Which biaxial strain in the (001) plane gives Ag3Pt (Cu3Au type) the wanted mean nearest-neighbour distance

The goal is the biaxial strain in the (001) plane at which Ag3Pt (Cu3Au type) has a mean nearest-neighbour distance of 2.869 Å, to within 0.001 Å. Runs use r2SCAN in GPAW. Only the settings 0, +0.75, +1.5 and +2.25 % are available for runs.

A first run at +2.25 % yields 2.853 Å. +1.5 % is tried next and gives 2.857 Å. It was the only direction left, because the first run used an extreme setting and its value was too low. The last step went the right way but not far enough, so the next run is at +0.75 %. It gives 2.862 Å. A linear estimate from the last two points puts the target near -0.30 %. We run at 0 %, the closest setting, and get 2.869 Å. This meets the target of 2.869 Å within tolerance, and the search ends after four runs in total.